### Finding a crystal with a chosen volume per atom among crystals of space group P6/mmm

Question: which of 11 crystals of space group P6/mmm has a volume per atom of 17.56 Å³, within 0.60 Å³? The volume per atom is calculated one candidate at a time with RPBE in VASP.

Candidates with their known mean atomic mass:

```json
[
  {"candidate": "Re", "mean atomic mass (u)": 186.2},
  {"candidate": "Ag", "mean atomic mass (u)": 107.9},
  {"candidate": "Ni", "mean atomic mass (u)": 58.7},
  {"candidate": "Hf", "mean atomic mass (u)": 178.5},
  {"candidate": "Ru", "mean atomic mass (u)": 101.1},
  {"candidate": "Mn", "mean atomic mass (u)": 54.9},
  {"candidate": "Al", "mean atomic mass (u)": 27.0},
  {"candidate": "TiB2", "mean atomic mass (u)": 23.2},
  {"candidate": "Cs", "mean atomic mass (u)": 132.9},
  {"candidate": "Ta", "mean atomic mass (u)": 180.9},
  {"candidate": "Be", "mean atomic mass (u)": 9.0}
]
```

Earlier results for crystals of space group P6/mmm show that those with a higher mean atomic mass mostly have a larger volume per atom. This guides the choice of the next candidate.

1. Starting with Cs: 132.59 Å³.
2. To bring the value down, Be is chosen for its lower mean atomic mass (9.0 u). Result: 8.29 Å³.
3. Drawing a straight line through the last two results gives about 18.2 u for the mean atomic mass. Of those left, TiB2 (23.2 u) is nearest: 8.72 Å³.
4. Too low. Al, whose mean atomic mass is 27.0 u, is higher in mean atomic mass and gives 17.51 Å³.

This crystal meets the target within the tolerance. The search stops here.